At which pressure does the maximum zone-centre phonon frequency without LO shift of Ta2O5 (C2/c) reach 965 cm⁻¹, within 1 cm⁻¹? Calculations with r2SCAN in the unnamed plane-wave code answer this. The available settings are 0, 3, 6 and 9 GPa, and no others.

At 0 GPa, the first run gives 959 cm⁻¹. Run one used an end setting and came out too low. That leaves settings on one side only. Next is 6 GPa, which gives 972 cm⁻¹. Draw a straight line through the last two results. It meets the target near 2.8 GPa. So the next run is at 3 GPa, which gives 965 cm⁻¹. The value lies within the tolerance, so we stop.